At which thickness of a film with (010) faces does the electron affinity of LaInCu2O4 (C2/m) reach 2.975 eV, within 0.030 eV? PBE calculations in VASP are used to find out. Runs are available only at 3.6, 5.5, 7.3 and 9.1 Å.

At 9.1 Å, the starting point, the result is 2.782 eV. A run at one limit of the range gave a value that is too low. The search can only move inward from there. Next comes 5.5 Å, with a result of 2.971 eV. Result: 5.5 Å, with 2.971 eV, meets the target of 2.975 eV.